Searching films with (100) faces that contain oxygen for a given ionisation energy

Which of 11 films with (100) faces that contain oxygen has an ionisation energy of 5.5 eV, within 0.2 eV? The ionisation energy is calculated with r2SCAN+rVV10 in the unnamed code, one candidate at a time.

Earlier calculations give the mean nearest-neighbour distance of each candidate:

```
candidate	crystal structure	film	mean nearest-neighbour distance (Å)
ZrTiO4(100)	Pmma	3.9 Å	1.895
CdSO4(100)	Pmn2_1	13.0 Å	1.601
Ca4P2O(100)	I4/mmm	4.5 Å	2.529
BaSrCa2Sb2O(100)	I4mm	9.6 Å	2.735
BiVO4(100)	P4/nbm	11.2 Å	1.815
Ca2PtO4(100)	Pbam	11.4 Å	2.091
ZrO2(100)	Pca2_1	13.3 Å	2.020
KLaTiO4(100)	P4/nmm	3.8 Å	2.060
WO3(100)	P4/ncc	5.2 Å	1.754
BeO(100)	P4_2/mnm	11.5 Å	1.578
Bi2SO2(100)	Pnnm	3.8 Å	2.240
```

Earlier results for films with (100) faces that contain oxygen suggest that a larger mean nearest-neighbour distance usually comes with a lower ionisation energy. The search uses this.

The search starts with BiVO4(100), which gives 7.3 eV.

Above the target. Ca2PtO4(100) has a larger mean nearest-neighbour distance, 2.091 Å, and gives 4.4 eV.

Linear estimate: a mean nearest-neighbour distance of about 1.986 Å. Nearest remaining candidate: ZrO2(100), at 2.020 Å. Result: 7.6 eV.

A linear estimate from the last two results gives a mean nearest-neighbour distance of about 2.067 Å. The closest remaining candidate is KLaTiO4(100), with 2.060 Å. It gives 5.6 eV.

This is the crystal that was looked for, so the search ends.